# Search over pressure for the lattice parameter a of Sn3PbO4 (Cm)

At which pressure does Sn3PbO4 (Cm) reach a lattice parameter a of 5.0520 Å, within 0.0070 Å? Runs with rev-vdW-DF2 in VASP 6.6.1 answer this. Only 0, 0.5, 1 and 2 GPa are open for calculation.

The first calculation, at 0 GPa, returns 5.1198 Å. Current result: too high. Because pressure usually shortens the lattice parameters, 0.5 GPa is the setting to try next. The run gives 5.0856 Å. The last two runs put the target at about 0.99 GPa on a straight line. The closest setting, 1 GPa, gives 5.0507 Å. That meets the target of 5.0520 Å within tolerance. Search closed after three runs.